At which pressure does the volume per atom of BaClF (P4/nmm) reach 23.0 Å³, within 0.1 Å³? I answer this with r2SCAN calculations in GPAW. Calculations can be run at 0, 1.5, 3 and 4.5 GPa, but not at values in between or beyond these.

I start at 0 GPa, which gives 23.6 Å³. The value so far is too high. Since pressure lowers the volume per atom, I moved to 3 GPa, which gave 22.3 Å³. Drawing a straight line through the last two points, I expect the target at about 1.4 GPa. The run at 1.5 GPa, the nearest setting, gives 22.9 Å³. The value is within the tolerance, which completes the search in three runs.